We want to find the biaxial strain in the (100) plane at which TiSi (Cmmm) has a Fermi velocity of 4.28 ×10⁵ m/s, give or take 0.02 ×10⁵ m/s. To get there, we run PBEsol in VASP 6.6.1. The runs are limited to 0, +1, +2 and +3 %, with nothing in between.

Our first run is at +3 %, and it comes out at 4.07 ×10⁵ m/s. Here the first run already used the outermost setting and landed too low. With only one side left to try, we take +1 %, and the result is 4.28 ×10⁵ m/s. That's within the tolerance of the target, so we can stop here.